Which of 14 crystals of four elements has a refractive index of 2.226, within 0.030? The refractive index is calculated with PBEsol in VASP 6.6.1 for one candidate at a time.

Previous calculations provide the minimum direct gap for all candidates.

| candidate | minimum direct gap (eV) |
|---|---|
| CsRbAg4I6 (Amm2) | 2.158 |
| Mg6WTeO12 (R-3) | 3.474 |
| KLiTa2O6 (C2) | 4.343 |
| MgZnMo2O8 (P2) | 2.394 |
| ZrTiPb2O6 (R3m) | 2.708 |
| YAl2GaN4 (Cm) | 2.658 |
| La2TaNbO8 (P2) | 3.692 |
| ZrTiSn2O6 (I4mm) | 2.224 |
| SrTi2PbO6 (Imm2) | 2.156 |
| K6ZnCdH10 (I-42m) | 3.485 |
| K2TaPO6 (Fm-3m) | 2.837 |
| ZrTiPb2O6 (Imm2) | 2.712 |
| HfTiGe2O6 (Amm2) | 2.423 |
| ScInW2O8 (P-3m1) | 3.183 |

Earlier results for crystals of four elements show that those with a larger minimum direct gap mostly have a lower refractive index. This relation guides the choice among the candidates. The first candidate is Mg6WTeO12, whose refractive index comes out as 1.931. The value falls short of the target, so the search moves to a smaller minimum direct gap, taking K2TaPO6 (2.837 eV). Its result is 2.216. The value matches 2.226 within the tolerance, so this is the crystal sought.